This entry records the search for the volume per atom at which the band gap of InP (zinc blende) reaches 0.85 eV, within 0.03 eV. Each run is a PBEsol+D4 calculation performed in VASP. Calculations are available only at the following settings: 24.16, 24.663, 26.173 and 26.677 Å³.

A first calculation at 24.663 Å³ returns 0.72 eV. The value is too low, and one run alone does not indicate how the setting should change. A second calculation at 26.677 Å³ yields 0.30 eV.

From the last two runs, a linear estimate puts the target at about 24.04 Å³. Of the settings available, 24.16 Å³ lies closest, and there the result is 0.83 eV. The deviation from the target is within the tolerance, and the search stops here.

The table that follows gathers all of the runs described above, in their original order.

| volume per atom (Å³) | band gap (eV) |
|---|---|
| 24.663 | 0.72 |
| 26.677 | 0.30 |
| 24.16 | 0.83 |